Which of 8 crystals that contain niobium has an effective hole mass of 1.24 mₑ, within 0.10 mₑ, was determined by calculating the effective hole mass of the candidates one by one with PBE in SIESTA. The crystal structures had been relaxed beforehand with LDA. Values of the band gap are available from earlier calculations for all candidates and are collected in the following table.

| candidate | band gap (eV) |
|---|---|
| NbAlSiGeO8 (I-4m2) | 3.36 |
| Ta3NbO10 (Pm) | 2.80 |
| YNbO4 (P-4m2) | 1.67 |
| LuNbSiGeO8 (I-4m2) | 3.04 |
| LaNbSiGeO8 (I-4m2) | 2.57 |
| Sr2NbGaO6 (P4/mmm) | 0.75 |
| ScNbSiGeO8 (I-4m2) | 3.17 |
| YNbSiGeO8 (I-4m2) | 2.96 |

The choice of the next candidate was based on earlier results for crystals that contain niobium, according to which a larger band gap is mostly accompanied by a larger effective hole mass.

The search was started with NbAlSiGeO8, giving 2.25 mₑ. As the value was too high, Ta3NbO10 was taken next because of its smaller band gap of 2.80 eV. A value of 4.83 mₑ was obtained. Contrary to expectation, the value obtained for Ta3NbO10 lies further from the target, showing that the band gap alone does not govern the outcome. The search was continued. Since the value exceeded the target, Sr2NbGaO6, with a smaller band gap of 0.75 eV, was calculated next, yielding 1.29 mₑ. With this value, the crystal sought was found, and no further candidates were examined.